### The density across crystals that contain platinum: looking for a given value

Among 13 crystals that contain platinum, one with a density of 15.987 g/cm³ is wanted. Results within 0.400 g/cm³ count as a match. The density comes from LDA calculations in SIESTA 5.4.2, done for one candidate after another. Each candidate has a known mean atomic mass. These values are given below.

```
candidate    structure  mean atomic mass (u)
Pt4SiGe         P4/mmm                 146.8
PtMo              Pmma                 145.5
Au3PtSn4          P2/m                 157.6
PdPtS2            C2/m                  91.4
Ni3Pt       Cu3Au type                  92.8
NiPtIr2Si4          Pm                  93.8
FeCoPtRh          Pmmm                 103.2
Pt3Mo           I4/mmm                 170.3
Mg3ZnPt3Sn        Pmm2                 105.3
Pt2Se3S           P3m1                 109.9
TiAl3Pt           P3m1                  64.8
PtGe2             Cmce                 113.4
Pt3Ir           P4/mmm                 194.4
```

The choice of candidate follows earlier results. For crystals that contain platinum, the mean atomic mass and the density mostly rise together. The search begins with Au3PtSn4. Its density is 12.153 g/cm³. This result is too low. So the next candidate should have a higher mean atomic mass. I chose Pt3Ir, with a mean atomic mass of 194.4 u. It gives 22.220 g/cm³. A linear estimate from the last two results gives a mean atomic mass of about 171.6 u. The closest remaining candidate is Pt3Mo, at 170.3 u. Its result is 19.287 g/cm³. After three runs, no matching crystal was found. The search rule and the earlier results set the expected mean atomic mass between 157.6 u and 170.3 u. However, no untried candidate has a mean atomic mass in this interval. The nearest result belongs to Pt3Mo, with a value of 19.287 g/cm³.